# Mean nearest-neighbour distance of BaMnAsCl (Cm) as a function of biaxial strain in the (001) plane

The biaxial strain in the (001) plane is varied until the calculated mean nearest-neighbour distance of BaMnAsCl (Cm) comes within 0.001 Å of 2.630 Å. All runs use vdW-DF-C09 in SIESTA. Runs are restricted to the settings 0, +1.2, +2.4 and +3.6 %.

A first calculation at 0 % gives a value of 2.615 Å. At this stage the result was too low. It is known that stretching a crystal usually moves its atoms apart. Accordingly, the search moved to +2.4 %, where the calculated value was 2.626 Å.

A linear estimate from the last two runs places the target near +3.3 %. The closest available setting is +3.6 %, which gives 2.630 Å. This satisfies the tolerance. In total the search comprised three runs.